Problem: which of 13 crystals that contain gallium has a band gap of 1.147 eV, within 0.100 eV? The band gap is calculated with PBEsol in VASP 6.6.1, one candidate at a time. The crystal structures were relaxed beforehand with another method, PBE.

For all candidates, the mean atomic mass is given below:

| candidate | mean atomic mass (u) |
|---|---|
| Ga3AlAs4 (Cm) | 66.98 |
| Ga7Sb3As3P (P1) | 79.22 |
| Ga2AsN (P3m1) | 57.09 |
| AlGa3InN5 (Imm2) | 42.10 |
| Sc3Zn2GaO8 (R-3m) | 33.10 |
| AlGa3As2P2 (Cm) | 55.99 |
| GaIn2As2P (Imm2) | 80.03 |
| YSc2Al2GaN6 (C2) | 32.21 |
| ScAlGa4N6 (Cm) | 36.24 |
| AlGa2In3As3P3 (P31m) | 69.05 |
| GaIn2As2P (P3m1) | 80.03 |
| GaAlAs2 (Pmn2_1) | 61.64 |
| AlGaBi2 (Cm) | 128.67 |

For crystals that contain gallium, earlier results suggest that a higher mean atomic mass mostly comes with a smaller band gap. The candidates are picked with this in mind. First comes Ga2AsN. Its band gap is 0.000 eV. Since the value is too low, the search moves to a lower mean atomic mass. The choice is YSc2Al2GaN6 (32.21 u), which gives 1.131 eV. The search therefore ends here, after two runs, with the crystal that reaches 1.147 eV.